The task: find among 9 crystals that contain indium one whose band gap is 0.97 eV, within 0.07 eV. I worked through the candidates one at a time with HSE06 in the unnamed code. I used crystal structures that had already been relaxed with PBEsol.

Each candidate's mean atomic mass was available before the search:

| candidate | mean atomic mass (u) |
|---|---|
| In5As2P3 (I-4m2) | 82 |
| KInTe2 (I4/mcm) | 102 |
| AlGaInSb3 (Imm2) | 96 |
| In5Sn (C2) | 115 |
| Cs2InAuBr6 (Fm-3m) | 106 |
| InAu3 (Pmmn) | 176 |
| ScAl2InO6 (I-42m) | 31 |
| In2AsP (P3m1) | 84 |
| Al3In3S7 (Pm) | 50 |

Earlier results for crystals that contain indium show that those with a higher mean atomic mass mostly have a smaller band gap, and I used this to guide my choice.

1. I started with Cs2InAuBr6, which gives 0.00 eV.
2. Since the value is too low, I chose In5As2P3, with a mean atomic mass of 82 u, which is lower. The result is 1.01 eV.

That meets the target of 0.97 eV, so this crystal is the one.